**Which biaxial strain in the (100) plane gives SiO2 (rutile) the maximum zone-centre phonon frequency without LO shift we want?**

In this exercise, we look for the biaxial strain in the (100) plane at which SiO2 (rutile) has a maximum zone-centre phonon frequency without LO shift of 946 cm⁻¹, to within 1 cm⁻¹. The calculations use LDA in the unnamed code. You can only run the calculation at the following settings: -1, -0.5, 0, +0.5 and +1 %.

Starting at +0.5 %, we obtain 940 cm⁻¹. The value lies below the target, and one run alone does not show the direction. So we also calculate at +1 % and get 934 cm⁻¹. Drawing a straight line through the last two results, we expect the target at about 0.00 %. We run at the closest available setting, 0 %, and get 946 cm⁻¹. That meets the target of 946 cm⁻¹ within the tolerance, and the search ends.